We calculate the volume per atom of MgZnO2 (P3m1) with rigid-ion Morse in LAMMPS at several values of the strain along [0001] under uniaxial stress until it equals 11.874 Å³ within 0.005 Å³. Runs can be made at -1.5, -0.75, 0, +0.75 and +1.5 % only.

A first run at 0 % yields 11.843 Å³.
The current value is too low. As stretching a crystal usually gives it more volume, +0.75 % is the setting to try next. It gives 11.872 Å³.
This is within the tolerance of the target, so the search ends.